The aim is to find, among 11 crystals that contain silicon, a crystal whose band gap is 4.6 eV, to within 0.2 eV. Candidates are calculated one after the other using HSEsol in VASP. The structures used here come from an earlier relaxation with PBE.

The table below gives the known mean atomic mass for each candidate.

| candidate | mean atomic mass (u) |
|---|---|
| ZnCu4HgSi2Se8 (C2) | 75.51 |
| HfSiC2 (R3m) | 57.65 |
| Sr2Si (Pnma) | 67.78 |
| Si2GeSnO8 (P1) | 31.29 |
| Si2CO6 (C222) | 18.24 |
| TiSi2SnO8 (Imm2) | 29.23 |
| Si3Ge7 (R3m) | 59.27 |
| Si3SnC4 (R3m) | 31.38 |
| ZrTiSi2O8 (P1) | 26.94 |
| ZrSiN2O (Cc) | 32.66 |
| TiSiC2 (P3m1) | 24.99 |

Among crystals that contain silicon, a higher mean atomic mass has mostly gone with a smaller band gap in earlier results. That is a useful guide for picking the next candidate. The first crystal calculated is HfSiC2. Its band gap is 2.0 eV. The value falls short, so the search turns to ZrSiN2O, whose mean atomic mass is lower at 32.66 u. Its result is 4.6 eV. This is the crystal that was being looked for, so the search ends here.